Which biaxial strain in the (001) plane gives Ba2SrPbO (P4/mmm) the wanted density

Runs with PET-MAD-S 1.6 in UPET 0.3.1 were used to locate the biaxial strain in the (001) plane at which the density of Ba2SrPbO (P4/mmm) equals 5.979 g/cm³ to within 0.020 g/cm³. Only 0, +1.2, +2.4 and +3.6 % are available as settings for the runs.

I started at +2.4 %, which gives 6.037 g/cm³. So far the value is too high. The next setting follows from the fact that stretching a crystal usually lowers its density, which points to +3.6 %. Its result is 5.941 g/cm³. There is no setting between +2.4 % and +3.6 %, and the target of 5.979 g/cm³ sits between their results without either being within the tolerance. The closest is +3.6 %, giving 5.941 g/cm³. A linear estimate for the target is about +3.1 %.